At which biaxial strain in the (0001) plane does the minimum optical phonon frequency of ScAlO3 (R3c) reach 230.1 cm⁻¹, within 1.0 cm⁻¹? Runs with PBEsol in VASP 6.6.1 answer this. Only the settings -1.5, 0, +1.5 and +3 % are available for calculation, and no values in between can be run.

The first run, at 0 %, gives 236.8 cm⁻¹.

The value is too high. One run gives no direction, so the next run is at +1.5 %, giving 230.4 cm⁻¹.

Since the result is within the tolerance, the search ends.